The task is to find the strain along the line at right angles to a shortest lattice vector under uniaxial stress at which the mean nearest-neighbour distance of GaTe (single layer) reaches 2.5549 Å, within 0.0005 Å. We answer it with r2SCAN calculations in GPAW. Calculations are available only at 0, +1.5, +3 and +6 %, so the answer has to be chosen from among these settings.

We begin at +6 % and obtain 2.5617 Å. As the value we have is too high, we use the fact that stretching a crystal usually moves its atoms apart to decide where to go next. This points to +3 %, for which the calculation gives 2.5570 Å.

A linear estimate based on the last two runs gives about +1.7 %. The nearest possible setting, +1.5 %, yields 2.5547 Å. That is close enough to the target, and the search is complete after three runs.